We want to find the biaxial strain in the (110) plane that brings the maximum zone-centre phonon frequency without LO shift of GeSe2 (I-42d) to 289.3 cm⁻¹, with a tolerance of 0.6 cm⁻¹, using r2SCAN calculations in the unnamed plane-wave code. The setting cannot be varied freely here, because results can be obtained at -3, -1.5, 0, +1.5 and +3 % and at no other values.

We begin at -3 % and obtain 300.9 cm⁻¹. The first run sat at the very edge of the available settings, and its value came out too high. That leaves only one direction in which to move, so the next run uses -1.5 %. The result is 297.5 cm⁻¹.

If the last two results are joined by a straight line, the target falls at about +2.1 %. We calculate at +1.5 %, the available setting nearest to it, and get 291.8 cm⁻¹. The straight line through the two latest runs meets the target at about +2.8 %. Taking the nearest available setting, +3 %, we find 289.5 cm⁻¹. Since this is close enough to the target of 289.3 cm⁻¹, no further runs are needed.